We search 12 bismuth-doped crystals for a change in volume per atom of 3.991 %, within 0.200 %. Each candidate needs its own calculation. These use r2SCAN+rVV10 in the unnamed plane-wave code.

Earlier calculations give the distance to the site's neighbours of every candidate. These values are listed below.

| candidate | crystal structure | defect | mean distance to neighbours (Å) |
|---|---|---|---|
| Pb3SeS2 | I4/mmm | Bi-doped, cell of 30 atoms | 3.1063 |
| ScInTe3 | Cmc2_1 | Bi-doped, cell of 30 atoms | 2.9212 |
| Ge7SnSe8 | Cm | Bi-doped, cell of 32 atoms | 2.7802 |
| BaZrO3 | I4/mcm | Bi-doped, cell of 40 atoms | 2.1931 |
| Sb2Te2Se | R-3m | Bi-doped, cell of 35 atoms | 3.0465 |
| Mo2Te3S | P3m1 | Bi-doped, cell of 24 atoms | 2.8730 |
| NbWS4 | P-6m2 | Bi-doped, cell of 24 atoms | 2.6602 |
| Al2AsP | Pm | Bi-doped, cell of 48 atoms | 2.6260 |
| NaSnP | P6_3mc | Bi-doped, cell of 24 atoms | 2.6708 |
| VO2 | Pnma | Bi-doped, cell of 24 atoms | 2.3274 |
| Ta2VO6 | P4_2/mnm | Bi-doped, cell of 36 atoms | 2.2769 |
| Ti | P6/mmm | Bi-doped, cell of 36 atoms | 2.9299 |

The choice is guided by earlier results for bismuth-doped crystals. In those, the distance to the site's neighbours and the change in volume per atom mostly move in opposite directions. A larger distance to the site's neighbours therefore points to a smaller change in volume per atom. We begin with Bi-doped VO2, which gives 11.997 %. This is too high. So we pick a crystal with a larger distance to the site's neighbours: Bi-doped Sb2Te2Se, with 3.0465 Å. It gives 0.504 %. Draw a straight line through the last two points. It meets the target at a distance to the site's neighbours of about 2.8283 Å. We take Bi-doped Mo2Te3S, with 2.8730 Å, which gives 0.238 %. The value for Bi-doped Mo2Te3S is further from the target than before. The distance to the site's neighbours alone does not decide the outcome. We keep searching. We are below the target. Next is Bi-doped NbWS4, with a smaller distance to the site's neighbours of 2.6602 Å. Its result is 4.091 %. This is the crystal we were looking for. The search stops here.